Among 13 crystals of space group P2_1/c, we look for a band gap of 2.415 eV, allowing a tolerance of 0.100 eV. The band gap is computed with HSE06@PBE in GPAW 26.7.0, one candidate at a time. The calculations start from structures that had been relaxed with PBE. For all candidates, the mean atomic mass is known in advance, as given in the following table.

```
candidate,mean atomic mass (u)
HfSe2,112
SnPTe3,106
LiLa2RuO6,48
NaSb,72
GePSe3,68
SnSiO4,35
ZrO2,41
NbNO,41
CaBeS4,30
BaPSe3,81
SnPS3,49
MgBeSe4,58
Ca2Bi2O5,64
```

Earlier results for crystals of space group P2_1/c show that those with a higher mean atomic mass mostly have a smaller band gap. This tendency guides the choice among the candidates.

A first calculation for MgBeSe4 yields 2.119 eV.

With the result below the target, we continue with SnPS3, whose mean atomic mass is lower at 49 u. It gives 2.473 eV.

No further crystals need to be examined, since this one meets the target within the tolerance.